In this example we wanted to know at which strain along [111] under uniaxial stress the band gap of BAs (zinc blende) reached 0.95 eV, within 0.01 eV. We answered this with PBEsol calculations in VASP 6.6.1. We restricted ourselves to 0, +1.2, +2.4 and +3.6 %, because no calculations could be carried out at any other setting.

We started at 0 % and got 1.08 eV. We had started at one end of the range, and the result there was already too high. Because no setting lay further out on that side, the search could only continue in the other direction. The next run used +2.4 % and returned 1.00 eV. Using a linear estimate from the last two runs, we expected the target at about +3.9 %. The run at +3.6 %, the nearest available setting, gave 0.95 eV. Since this was close enough to the target of 0.95 eV, no further runs were needed.